# Finding the pressure that gives InTe (rock salt) a chosen change in volume per atom

The aim is to find the pressure at which InTe (rock salt) has a change in volume per atom of −10.56 %, within 0.40 %. The runs use PBE in Quantum ESPRESSO. Runs can be made at 1.5, 3, 4.5 and 6 GPa only.

The first run is made at 1.5 GPa. The result is −3.38 %.
A result that is too high at an extreme setting leaves settings on one side only. The search therefore continued with 3 GPa. This run gave −6.14 %.
By a linear estimate, the target lies at about 5.4 GPa. The run is made at 6 GPa, the nearest possible setting. It yields −10.53 %.
This is close enough to the target. The search took three runs in all.

The following table summarizes the runs. Their order is the order in which they were made.

```json
[
  {"pressure (GPa)": 1.5, "change in volume (%)": -3.38},
  {"pressure (GPa)": 3, "change in volume (%)": -6.14},
  {"pressure (GPa)": 6, "change in volume (%)": -10.53}
]
```